Exercise: which of 9 crystals that contain strontium has a density of states near the Fermi level of 0.42 states/eV per atom, within 0.01 states/eV per atom? The density of states near the Fermi level is calculated with r2SCAN in VASP, one candidate at a time. All crystal structures had first been relaxed with PBEsol.

Each candidate's mean atomic mass is available from the start:

\begin{tabular}{lrr}
\hline
candidate & structure & mean atomic mass (u) \\
\hline
Sr2ZrRuO6 & I4/m & 46.4 \\
Sr2VGaN4 & P4mm & 44.0 \\
Sr2AuC & Cmcm & 96.1 \\
SrRu2As2 & I4/mmm & 87.9 \\
SrCo2As2 & I4/mmm & 71.1 \\
BaSrZrNbO6 & F-43m & 50.5 \\
Sr2RuBiO6 & P4/mmm & 58.1 \\
SrIn3 & P6\_3/mmc & 108.0 \\
SrLaCd4 & F-43m & 112.7 \\
\hline
\end{tabular}

Earlier results for crystals that contain strontium show that a higher mean atomic mass mostly goes with a higher density of states near the Fermi level. This guides the choice.

Candidate 1 is SrCo2As2, which gives 0.56 states/eV per atom. Too high, so the next pick has a lower mean atomic mass: BaSrZrNbO6, 50.5 u, giving 0.21 states/eV per atom. Linear estimate from the last two results: a mean atomic mass of about 62.9 u. The closest remaining candidate is Sr2RuBiO6, at 58.1 u. It gives 0.30 states/eV per atom. After three runs, the search for 0.42 states/eV per atom stops without a match. The results and the search rule require a mean atomic mass between 58.1 u and 71.1 u, and none of the remaining candidates lies in that interval. The nearest value found was 0.30 states/eV per atom, for Sr2RuBiO6.